Problem: at which biaxial strain in the (0001) plane does the minimum direct gap of ZrIN (R-3m) reach 1.789 eV, to within 0.006 eV? We answer this with rev-vdW-DF2 calculations in CP2K. Keep in mind that calculations are available only at -1.5, -1, -0.5 and 0 %, so the answer has to be one of these settings.

The calculation at 0 % comes out at 1.806 eV. Result of the first run, at an extreme setting: too high. Settings on one side are therefore excluded, and -1 % is run next. It gives 1.749 eV. A linear estimate from the last two points puts the target near -0.30 %. We take the closest setting, -0.5 %, and obtain 1.777 eV. No setting meets the tolerance. The target of 1.789 eV lies between the results for -0.5 % and 0 %, which are neighbouring settings, but neither result is close enough. The closer of the two is -0.5 %, with 1.777 eV. A straight line between the two results reaches 1.789 eV at about -0.29 %.

All runs discussed so far are collected below in the order in which they were made.

| strain (%) | minimum direct gap (eV) |
|---|---|
| 0 | 1.806 |
| -1 | 1.749 |
| -0.5 | 1.777 |